Locating a crystal with a given lattice parameter a among crystals with the zinc-blende structure

Among 14 crystals with the zinc-blende structure, we look for one with a lattice parameter a of 6.44 Å, within 0.08 Å. Each candidate is calculated in turn, using PBE in VASP.

For each candidate the mean atomic mass is known in advance, as shown in the following table.

```
candidate  mean atomic mass (u)
AuAs                      135.9
GeN                        43.3
TaPb                      194.1
AgI                       117.4
InSb                      118.3
SnTe                      123.2
TiSi                       38.0
GaH                        35.4
AgSb                      114.8
ReSb                      154.0
MnO                        35.5
ScS                        38.5
TaBr                      130.4
TaH                        91.0
```

Earlier results for crystals with the zinc-blende structure show that those with a higher mean atomic mass mostly have a larger lattice parameter a. This guides the choice of the next candidate.

For the first candidate, AuAs, the calculation gives 5.84 Å. That is too low, so next we take a crystal with a higher mean atomic mass: ReSb, whose mean atomic mass is 154.0 u. It gives 6.03 Å. The linear estimate from the last two results places the target near a mean atomic mass of 193.1 u. The closest remaining candidate is TaPb, at 194.1 u, which yields 6.43 Å. That matches 6.44 Å within the tolerance, so this crystal is the one sought, found after three runs.